### Crystals that contain niobium: search for a crystal with the required formation energy

The objective was a formation energy of -2.602 eV/atom, within 0.100 eV/atom, from one of 14 crystals that contain niobium. Candidates were calculated one after another in VASP 6.6.1 with PBEsol.

The mean atomic mass was known for each candidate in advance:

<table>
<tr><th>candidate</th><th>structure</th><th>mean atomic mass (u)</th></tr>
<tr><td>TiNbB</td><td>P3m1</td><td>50.53</td></tr>
<tr><td>KNaTaNbO6</td><td>Pmmm</td><td>43.19</td></tr>
<tr><td>Cs4NbGaCl12</td><td>R-3m</td><td>62.20</td></tr>
<tr><td>ZrNb4CrN6</td><td>P3m1</td><td>49.91</td></tr>
<tr><td>Nb3Ga2</td><td>P4/mbm</td><td>83.63</td></tr>
<tr><td>BaNaTiNbO6</td><td>F-43m</td><td>39.71</td></tr>
<tr><td>Nb4WSi5</td><td>R-3m</td><td>69.59</td></tr>
<tr><td>ZrHfTiNbO8</td><td>Pmmm</td><td>44.87</td></tr>
<tr><td>Nb2CN</td><td>P4/nmm</td><td>52.96</td></tr>
<tr><td>Nb3WC4</td><td>Pm-3m</td><td>63.83</td></tr>
<tr><td>NbAg2Rh</td><td>P4/mmm</td><td>102.89</td></tr>
<tr><td>NbCo6W</td><td>P-6m2</td><td>78.79</td></tr>
<tr><td>TaNb3O8</td><td>P2/m</td><td>48.97</td></tr>
<tr><td>Nb3AlC2</td><td>P6_3/mmc</td><td>54.95</td></tr>
</table>

The choice was guided by earlier results for crystals that contain niobium, among which a higher mean atomic mass mostly went with a higher formation energy.

1. Run one was done for TiNbB and gave -0.248 eV/atom.
2. Since the value exceeded the target, KNaTaNbO6 was chosen for its lower mean atomic mass of 43.19 u. The result was -2.674 eV/atom.

This crystal matched the requirement, and the search ended after two runs.